## Finding the biaxial strain in the (001) plane that gives Hf2AlNi2 (P4/mbm) a specified density of states near the Fermi level

This problem asks for the biaxial strain in the (001) plane that brings the density of states near the Fermi level of Hf2AlNi2 (P4/mbm) to 0.63 states/eV per atom, within 0.01 states/eV per atom. Each run is a PBE calculation in FLEUR MaX-R8.1. Only the settings -0.8, 0, +0.8 and +1.6 % are available for the runs.

A first run is made at 0 %. It gives 0.66 states/eV per atom.

The result lies above the target, and one run alone does not indicate the direction of change. A second run at +1.6 % gives 0.60 states/eV per atom.

The straight line through the two most recent results meets the target at roughly +0.80 %. At +0.8 %, the nearest setting available, the result is 0.63 states/eV per atom.

This lies within the tolerance of the target value, and no further runs are needed.

For reference, all runs are collected in the following table in the sequence in which they were made.

```
strain (%),DOS within 0.2 eV of the Fermi level (states/eV per atom)
0,0.66
1.6,0.60
0.8,0.63
```